The target is a shear modulus of 43 GPa, with a tolerance of 4 GPa. There are 11 crystals of four elements to choose from. We calculate them one at a time, with r2SCAN+rVV10 in VASP. For each candidate, the mean nearest-neighbour distance has been calculated before. These values are collected below.

```
candidate	structure	mean nearest-neighbour distance (Å)
BaSrTi2O6	Fm-3m	2.14
PtSnSe2S2	P3m1	2.53
AlGaSbP	Pmm2	2.46
YAlGa2N4	P2/m	2.10
ZrHfSeS3	P3m1	2.57
YAlIn2N4	P2/m	2.21
GeSnTeSe	Pm	2.70
AlGaBiP	Pmm2	2.49
AlGa2SbAs2	P3m1	2.48
YSc2AlN4	P2/m	2.22
MgCdHgSe3	P3m1	2.61
```

Earlier results for crystals of four elements show a trend. Those with a larger mean nearest-neighbour distance mostly have a lower shear modulus. We use this to guide our choice.

The search starts at MgCdHgSe3. There the shear modulus is 14 GPa. This result is too low. So we pick a crystal with a smaller mean nearest-neighbour distance. We choose AlGaBiP, whose mean nearest-neighbour distance is 2.49 Å. It gives 35 GPa. A linear estimate from the last two results places the target near a mean nearest-neighbour distance of 2.44 Å. The closest remaining candidate is AlGaSbP, at 2.46 Å, giving 41 GPa. Here we have found the crystal we were looking for. No more candidates need checking.